## Searching among crystals of three elements for a crystal with a chosen Debye temperature

The aim is to find which of 12 crystals of three elements has a Debye temperature of 451.41 K, within 20.00 K, calculating one candidate at a time with PET-OMat-S in UPET.

From earlier calculations, volume per atom is already known for each candidate:

| candidate | structure | volume per atom (Å³) |
|---|---|---|
| TiPdTe4 | P-3m1 | 27.0 |
| CsHg4As3 | P4/mmm | 29.5 |
| MnFe2Pt3 | P2/m | 14.3 |
| Mg4HgTe5 | I-4 | 35.0 |
| ScTiN2 | P-3m1 | 10.5 |
| CaAlIn | Imma | 24.5 |
| MnCo6O8 | Fm-3m | 10.4 |
| TiCuAg | P3m1 | 15.7 |
| CsMgF3 | cubic perovskite | 15.4 |
| TiFe2Mo | P4/mmm | 12.9 |
| AlCuAg | half-Heusler | 17.3 |
| AlCo2Rh | Immm | 12.4 |

For crystals of three elements, earlier results indicate that Debye temperature mostly falls where volume per atom is larger. The search uses this to pick candidates.

A first calculation on AlCuAg yields 124.56 K. Too low. Next is MnCo6O8, whose volume per atom of 10.4 Å³ is smaller, with a result of 500.47 K. From the last two results, a straight line points to a volume per atom of about 11.3 Å³. Closest to that is ScTiN2, with 10.5 Å³, which gives 879.49 K. Contrary to the rule of thumb, the value for ScTiN2 lies further off, so volume per atom does not settle everything. The search goes on from here. Since the result is too high, TiCuAg is chosen next for its larger volume per atom of 15.7 Å³, and it gives 273.66 K. Joining the last two results by a straight line gives a volume per atom of about 14.2 Å³. MnFe2Pt3, with 14.3 Å³, is nearest among those left and yields 318.29 K. The value lies below the target. A candidate with a smaller volume per atom is needed. AlCo2Rh, at 12.4 Å³, gives 443.00 K. With this result the crystal that was looked for has been found.